Suppose we need the volume per atom of Te (P3_121) to be 35.32 Å³, to within 0.05 Å³. At which biaxial strain in the (0001) plane does that happen? Calculations with PBE in VASP 6.6.1 can tell us. You cannot pick any value you like here. Runs are possible at -1, -0.5, 0, +0.5 and +1 %, and at no other settings.

As a first run, we take 0 %. This gives 35.05 Å³.

So far the value is too low. Since stretching a crystal usually gives it more volume, the next setting should lie on the side this points to, so we try +0.5 %. It gives 35.29 Å³.

This result is close enough to the target of 35.32 Å³, and the search stops here after two runs.